# Finding a chosen band gap among crystals of three elements

The target is a band gap of 1.945 eV, within 0.100 eV. There are 11 crystals of three elements to choose from. Candidates are calculated one by one, using HSE06@PBE in GPAW 26.7.0. The structures came from an earlier relaxation. That relaxation used LDA. No calculation is needed for the mean atomic mass. It is known for every candidate, as listed.

```
candidate                   mean atomic mass (u)
MgZn2Se3 (P3m1)                            65.33
KLaO2 (R-3m)                               52.50
MgCd2O3 (Cm)                               49.52
PbSnS2 (P2_1/c)                            97.51
HfSnO4 (Cmmm)                              60.20
GeSnTe2 (Cm)                              111.63
RbCdCl3 (cubic perovskite)                 60.85
Li2InCl5 (I4/m)                            38.24
TaSbO5 (Pm)                                54.67
Ga2AsP (Pm)                                61.34
K2PtSe2 (Immm)                             86.24
```

Among crystals of three elements, a higher mean atomic mass mostly goes with a smaller band gap. Earlier results show this. We use it to pick the next candidate.

1. The search begins with RbCdCl3. The band gap is 3.187 eV.
2. This lies above the target. A higher mean atomic mass should help. MgZn2Se3 is taken next, with a mean atomic mass of 65.33 u. The result is 2.687 eV.
3. The value is too high. The next crystal, K2PtSe2, has a higher mean atomic mass: 86.24 u. It gives 1.998 eV.

This crystal meets the target of 1.945 eV. The search is complete.